We search 11 crystals that contain silicon for one with a minimum direct gap of 1.6 eV to within 0.2 eV. Candidates are calculated one after another using PBEsol in SIESTA 5.4.2. The calculations start from structures that had been relaxed with r2SCAN.

The mean atomic mass of each candidate is already known and is listed below.

```
candidate     structure  mean atomic mass (u)
SiGe3              C2/m                    61
HfSi3O8            P3m1                    33
Hf2TiSiO8          Cmm2                    47
SiGe7              P3m1                    67
ScNbSiGeO8        I-4m2                    31
ZrSiGeO6             P2                    32
SnSiO4             R-3m                    35
LuAlSi2O7          C2/c                    34
HfSiO4             R-3m                    45
Zr3Si6Ge3N16         P1                    32
Si3Ge2PbN8           Pm                    39
```

Earlier results for crystals that contain silicon show a tendency for the minimum direct gap to be smaller when the mean atomic mass is higher. This is used to guide the selection. We start with Zr3Si6Ge3N16, which gives 2.7 eV. The result lies above the target. Moving to a higher mean atomic mass, we calculate Si3Ge2PbN8 (mean atomic mass 39 u) and find 1.6 eV. This crystal matches the target of 1.6 eV within the tolerance and is the one that was looked for.